For Li2Se (antifluorite) we ask which pressure gives a mean nearest-neighbour distance of 2.4738 Å within 0.0070 Å. The answer comes from a series of PBEsol calculations carried out in GPAW 26.7.0. We can only run the calculation at the following settings: 0, 2, 4, 6 and 8 GPa.

We begin with 0 GPa, which gives 2.5884 Å. So far the result is too high. We know that pressure usually brings the atoms closer together, and this tells us which side to move to. The next setting is 2 GPa, and it gives 2.5449 Å. Drawing a straight line through the last two points, we expect the target at about 5.3 GPa. At 6 GPa, the nearest setting we can use, the result is 2.4781 Å. This matches the target of 2.4738 Å within the tolerance, so the search stops after three runs.